Among 10 tin-doped crystals, we look for a substitution energy of 1.53 eV, within 0.09 eV, and run PBEsol in the unnamed code on one candidate at a time. Earlier calculations give the distance to the site's neighbours of each candidate, as the table lists.

```
candidate   crystal structure                      defect  mean distance to neighbours (Å)
Al3Cu                    C2/m  Sn-doped, cell of 36 atoms                             2.89
BaIn9Ir2               P6/mmm  Sn-doped, cell of 24 atoms                             3.18
In2Pt            antifluorite  Sn-doped, cell of 24 atoms                             2.96
Ga3InAs4                  R3m  Sn-doped, cell of 48 atoms                             2.59
Ta3NbC4                  Cmmm  Sn-doped, cell of 32 atoms                             2.25
Nb4Al3                 P6/mmm  Sn-doped, cell of 28 atoms                             2.86
Ga3InCu4O8               P2/m  Sn-doped, cell of 32 atoms                             2.12
Ti8Si7Ge                 C2/m  Sn-doped, cell of 32 atoms                             2.85
Sc2InN3                 P-3m1  Sn-doped, cell of 48 atoms                             2.24
CrBO3                    R-3c  Sn-doped, cell of 40 atoms                             2.07
```

The search draws on earlier results for tin-doped crystals, in which the substitution energy is mostly lower where the distance to the site's neighbours is larger.

The search starts with Sn-doped Ta3NbC4 and yields 5.63 eV. The result exceeds the target. We therefore pick Sn-doped BaIn9Ir2, whose distance to the site's neighbours is larger at 3.18 Å, and obtain 0.15 eV. A linear estimate from the last two results suggests a distance to the site's neighbours of about 2.95 Å. Among those left, Sn-doped In2Pt is closest with 2.96 Å. Its result is 1.59 eV. This crystal meets 1.53 eV, and the search concludes.